Volume per atom across crystals of space group Cmmm

Search among 9 crystals of space group Cmmm for one with a volume per atom of 11.92 Å³, with a tolerance of 0.30 Å³. The volume per atom of each candidate is calculated in turn, with MACE-MPA-0 in MACE. Already available for every candidate is the mean atomic mass, listed here.

| candidate | mean atomic mass (u) |
|---|---|
| ZrHfTi6Si8 | 48.85 |
| TiTa2NbO8 | 52.56 |
| PdIr3Si8 | 75.65 |
| Fe4Co3Ni | 57.36 |
| BiSbS2O2 | 71.14 |
| HfMoSe4 | 98.39 |
| CeNi4Si | 67.16 |
| SrPd3Pt2 | 132.84 |
| AlCoNi4Si4 | 43.30 |

Among crystals of space group Cmmm, a higher mean atomic mass has mostly gone with a larger volume per atom in earlier results, so the choice is made with that in mind.

For CeNi4Si, the first candidate, the calculated volume per atom is 13.79 Å³. Too high. Next is TiTa2NbO8, which has a lower mean atomic mass (52.56 u), giving 11.77 Å³. This is the crystal we were looking for, so the search stops here.